Question: which of these 11 films with (001) faces that contain iodine reaches an electron affinity of 5.2 eV, within 0.1 eV? I answer it by calculating candidates one by one with PBEsol in GPAW. From earlier calculations, the candidates have the following band gaps.

| candidate | crystal structure | film | band gap (eV) |
|---|---|---|---|
| CsI3(001) | Pnma | 10.1 Å | 1.882 |
| LiI(001) | rock salt | 11.8 Å | 4.254 |
| Cs2KI3(001) | – | 10 Å, Cs at the surface | 3.786 |
| In3Au2I5(001) | – | 12 Å, Au at the surface | 1.070 |
| Li3Cu2I5(001) | – | 15 Å, Cu at the surface | 0.561 |
| Cd2P3I(001) | C2/c | 7.4 Å | 0.259 |
| CsI(001) | rock salt | 3.8 Å | 3.932 |
| Ba2ICl3(001) | – | 9 Å, I at the surface | 4.241 |
| InI(001) | Cmcm | 14.1 Å | 1.473 |
| PtI2(001) | P2_1/c | 13.4 Å | 0.599 |
| KI(001) | rock salt | 7.0 Å | 4.085 |

In earlier results for films with (001) faces that contain iodine, the electron affinity is mostly smaller when the band gap is larger. This tells me which candidate to try. The first candidate is Ba2ICl3(001). Its electron affinity is 2.2 eV. Too low. I move to a smaller band gap and choose PtI2(001) (0.599 eV), which gives 5.2 eV. With this I have found the crystal for the target of 5.2 eV after two runs.